The aim here is to find the biaxial strain in the (001) plane at which GaInSbAs (Pmm2) has a maximum zone-centre phonon frequency without LO shift of 230 cm⁻¹, within 1 cm⁻¹. The calculations use PET-MAD-S 1.6 in UPET 0.3.1. We only have calculations at -3, -1.5, 0, +1.5 and +3 %, so those are the settings to choose from.

A first calculation at 0 % comes out at 226 cm⁻¹. The target is higher than that, but one point isn't enough to know which way to go. A run at +1.5 % gives 220 cm⁻¹. From the last two runs, a linear estimate gives roughly -1.0 %. The next run is at -1.5 %, the nearest available, and gives 230 cm⁻¹. This hits the target. The setting is -1.5 %, with a value of 230 cm⁻¹, found in three runs.